Which of 14 crystals of space group C2 has a density of 5.72 g/cm³, within 0.20 g/cm³? I calculate the density with PBEsol in VASP 6.6.1, one candidate at a time.

The candidates and their known mean atomic mass are as follows.

| candidate | mean atomic mass (u) |
|---|---|
| Al4N3F3 | 20.7 |
| Lu4SO5 | 81.2 |
| TaNb3P4 | 72.9 |
| Mg2Ge2Sb3As | 79.3 |
| K2GePbO4 | 52.8 |
| MgZnSi2Sb2As2 | 67.4 |
| Zn2Ga3InTe8 | 105.4 |
| Al2Ga3InSb4As2 | 84.6 |
| ZrHf5N2 | 126.5 |
| HfSi2O6 | 36.7 |
| La2TaNbO8 | 56.6 |
| Na5LiBr2Cl4 | 35.3 |
| ZnCd4Hg3Te8 | 133.6 |
| ZnAlInTe2S2 | 75.2 |

Earlier results for crystals of space group C2 show that those with a higher mean atomic mass mostly have a higher density. I use this to choose the next candidate.

1. I start with Na5LiBr2Cl4, which gives 2.61 g/cm³.
2. The result is below the target. Next is ZnAlInTe2S2, with a higher mean atomic mass of 75.2 u, which gives 4.65 g/cm³.
3. From the last two results, a linear estimate puts the target at a mean atomic mass of about 96.1 u. Among the remaining crystals, Zn2Ga3InTe8 is closest with 105.4 u. It gives 5.77 g/cm³.

The result lies within the tolerance, so this crystal is the one sought.